We want the mean nearest-neighbour distance of Cd3Te2Se (I-4m2) to be 2.7217 Å, give or take 0.0006 Å. The setting we change is the strain along [100] under uniaxial stress. Each run is a PBEsol calculation in VASP. Keep the available settings in mind. They are -3.6, -2.4, -1.2 and 0 %, and nothing in between.

At 0 %, the first run gives 2.7336 Å. With the value too high, we look to what we know: stretching a crystal usually moves its atoms apart. This points to -2.4 %, which gives 2.7252 Å.

The linear estimate from the last two runs is about -3.4 %. The nearest setting is -3.6 %. There we get 2.7215 Å. That falls within the tolerance. We are done after three runs.